**YAgO2 (P6_3/mmc) and its lattice parameter a: a scan of pressure**

This entry records a search for the pressure that brings the lattice parameter a of YAgO2 (P6_3/mmc) to 3.5056 Å, with a tolerance of 0.0080 Å. Each run uses PBEsol in CP2K. Calculations are available only at 0, 4, 8, 12 and 16 GPa.

The first run, at 12 GPa, gives 3.3741 Å. At this stage the result is too low. It is known that pressure usually shortens the lattice parameters, so the search moved to 4 GPa, which gave 3.4562 Å. A straight line through the last two runs reaches the target at about -0.8 GPa. The nearest available setting is 0 GPa, which gives 3.5045 Å. This meets the target within the tolerance, so the search is complete after three runs.